Our goal is a crystal with a mean nearest-neighbour distance of 2.541 Å, allowing 0.010 Å either way. There are 13 crystals of space group Pm to choose from, and each calculation, done with PBE+D3(BJ) in VASP, covers one of them.

We already know the mean atomic mass of every candidate, as listed below.

```json
[
  {"candidate": "TaReMo2Te4S4", "mean atomic mass (u)": 100},
  {"candidate": "NbWMo2Te8", "mean atomic mass (u)": 124},
  {"candidate": "Bi4S4Br3Cl", "mean atomic mass (u)": 103},
  {"candidate": "GeSnTe2S2", "mean atomic mass (u)": 85},
  {"candidate": "Bi2Sb2TeSe5", "mean atomic mass (u)": 118},
  {"candidate": "W2Sn2Se7S", "mean atomic mass (u)": 99},
  {"candidate": "HfMoS4", "mean atomic mass (u)": 67},
  {"candidate": "VGaSe2S2", "mean atomic mass (u)": 57},
  {"candidate": "Sn4TeSe6S", "mean atomic mass (u)": 92},
  {"candidate": "WMo3Te5Se3", "mean atomic mass (u)": 112},
  {"candidate": "W3MoTeSe7", "mean atomic mass (u)": 111},
  {"candidate": "GaInSe2", "mean atomic mass (u)": 86},
  {"candidate": "TaWSeS3", "mean atomic mass (u)": 90}
]
```

Earlier results for crystals of space group Pm show that those with a higher mean atomic mass mostly have a larger mean nearest-neighbour distance. We use this to guide the choice. As a first try we take NbWMo2Te8. The calculated mean nearest-neighbour distance is 2.745 Å. That's above the target. Next is W2Sn2Se7S, whose mean atomic mass is lower at 99 u, and it gives 2.545 Å. This crystal meets the target, and we have found it after two runs.